I looked for a crystal among 11 crystals that contain zinc with a band gap of 0.801 eV within 0.050 eV, calculating one candidate at a time with PBE in CP2K. The table gives the known mean atomic mass of each candidate.

```
candidate	structure	mean atomic mass (u)
MgZnCd2Se4	I-4	78.8
Ti3Zn4W3	Amm2	95.7
Zr4ZnGeC2	P-6m2	65.9
Y2ZnPt	P4/mmm	109.6
ZnRh2O4	spinel	47.9
ZnNiSn8	C222	107.4
Sc2ZnSnO6	P-6m2	37.0
ZnCdTeSe	P3m1	96.1
ZnPb3Te4	R-3m	149.7
Zn6Se5S	Cm	68.3
ZnAl2GeN4	Pm	31.0
```

Among crystals that contain zinc, a higher mean atomic mass has mostly gone with a smaller band gap in earlier results. That guided the choice here. The search begins with ZnNiSn8, whose band gap is 0.000 eV. Since the value is too low, the next choice is ZnRh2O4, whose mean atomic mass is lower at 47.9 u. The result is 0.829 eV. That meets the target of 0.801 eV, and the search stops after two runs.